Calculations with rev-vdW-DF2 in VASP 6.6.1 are used to find which of 12 crystals that contain chlorine has a volume per atom of 24.1 Å³ to within 0.4 Å³, treating one candidate at a time.

For all candidates, the mean atomic mass is available beforehand, as listed below.

```
candidate          mean atomic mass (u)
TlAuAsCl (P3m1)                  127.93
CdSiSbCl (P3m1)                   74.43
CoCl2 (CdI2 type)                 43.28
HfCl3 (P6_3/mcm)                  71.21
CaSnCl4 (P4/nmm)                  50.10
PdCl2 (R-3m)                      59.11
La2GeCl2 (R-3m)                   84.27
CoNi2BrCl5 (Cm)                   48.16
ScFeCl6 (R3)                      39.19
Be2Br3Cl (Cm)                     48.86
CdPb2Cl6 (P3m1)                   82.17
Ge2Sn2AsS2Cl (Pm)                 69.65
```

In earlier results for crystals that contain chlorine, the volumes per atom and mean atomic masses mostly rise together: a higher mean atomic mass goes with a larger volume per atom. The search draws on this.

The first calculation concerns CdSiSbCl. Its volume per atom comes out at 28.5 Å³.

Because the result lies above the target, the choice falls on a crystal with a lower mean atomic mass, namely CoNi2BrCl5 (48.16 u). The calculated value is 20.3 Å³.

From the last two results, a straight line gives a mean atomic mass of about 60.33 u as the estimate for the target. The candidate closest to it among those remaining is PdCl2 (59.11 u), for which the calculation gives 20.5 Å³.

To bring the result up, a candidate with a higher mean atomic mass is needed. The next calculation is for HfCl3, with a mean atomic mass of 71.21 u, and gives 25.5 Å³.

Joining the last two results by a straight line places the target near a mean atomic mass of 67.82 u. Among the candidates left, Ge2Sn2AsS2Cl (69.65 u) is the closest, and its calculation yields 24.3 Å³.

This lies within the tolerance, and the crystal is accordingly the one being looked for.